At which biaxial strain in the (0001) plane does the strain normal to the plane of Co3Ni4Cu3 (P3m1) hit 0.572 %, within 0.100 %? We find out by running EAM calculations in LAMMPS. The choice is restricted to the settings we can actually run, which are -2, -1, +1 and +2 %.

First up is +2 %, giving -1.189 %.

So far the result is too low. We know that a crystal that is stretched in a plane usually gets thinner across it, so that points to -1 % as the next setting. It gives 0.544 %. That is inside the tolerance, so the search stops here after two runs.